Calculations with PBEsol, run in VASP, were set up to find the biaxial strain in the (001) plane at which the density of GaInAs2 (P-4m2) reached 5.39 g/cm³, give or take 0.01 g/cm³. Only a fixed set of settings was available for the simulations: -1.5, -0.75, 0, +0.75 and +1.5 %.

Starting at 0 %, the calculation returned 5.47 g/cm³. The value so far was too high. Since stretching a crystal usually lowers its density, the next run used +1.5 %, which gave 5.39 g/cm³. With that, the target of 5.39 g/cm³ was met, and the search stopped.